ZrPtS4 (P2/m): choice of biaxial strain in the (100) plane for a target strain normal to the plane

Question: which biaxial strain in the (100) plane brings the strain normal to the plane of ZrPtS4 (P2/m) to -0.67 %, within 0.10 %? Method: PBE+D3(BJ)-ATM in the unnamed plane-wave code. Runs are available only at -1.6, -0.8, +0.8 and +1.6 %.

At -1.6 %, the first result is 1.35 %. The last result was too high. The choice of the next setting follows from the fact that a crystal that is stretched in a plane usually gets thinner across it. That setting is +0.8 %. It yields -0.72 %. The search ends here, after two runs. The result is within the tolerance. Interpolating between runs gives about +0.742 % for exactly -0.67 %.